Using MS2 in GPAW 26.7.0, I looked for the thickness of a hydrogen-capped film with (110) faces at which the minimum direct gap of SiC (zinc blende) equals 2.55 eV to within 0.03 eV. Only the following settings could be computed: 6.2, 7.8, 9.3 and 10.9 Å.

The first calculation, at 10.9 Å, comes out at 2.24 eV. Because I had started at an extreme setting and fallen short, there was only one direction left to go. I moved to 9.3 Å and obtained 2.37 eV. Still not there, although the trend is right. A step further, to 7.8 Å, gives 2.54 eV. That is close enough to the target of 2.55 eV, so the search ends after three runs.